At which biaxial strain in the (0001) plane does the strain normal to the plane of Zn2AlGa3O8 (R-3m) reach -0.9 %, within 0.1 %? This section answers the question with MACE-MPA-0 calculations in MACE 0.3.16. Calculations are available only at -1.5, -0.75, +0.75 and +1.5 %.

Beginning at +0.75 %, the calculation returns -0.5 %.

So far the value is too high. It is known that a crystal that is stretched in a plane usually gets thinner across it. The next run accordingly used +1.5 % and obtained -1.0 %.

With this result inside the tolerance, the search is complete.